# Finding the biaxial strain in the (100) plane that gives SnSiO4 (Cmmm) a target band gap

The task is to find the biaxial strain in the (100) plane at which SnSiO4 (Cmmm) has a band gap of 2.16 eV, to within 0.05 eV. The calculations use PBE in CP2K 2026.2. We can only run the calculation at the following settings: -4.5, -3, -1.5 and 0 %.

Our first calculation is at 0 %. It gives 1.54 eV. With the first run at one end of the range giving too low a value, the search can only continue toward the other end. The next step is -3 %, which yields 2.03 eV. The linear estimate from the two latest results is about -3.8 %. The closest setting to that is -4.5 %, which gives 2.27 eV. Between -4.5 % and -3 % there is no further setting to try, and neither of them comes within the tolerance of the target, even though 2.16 eV lies between their results. The closer one is -4.5 %, giving 2.27 eV. Drawing a straight line between the two results, the target is reached at about -3.8 %.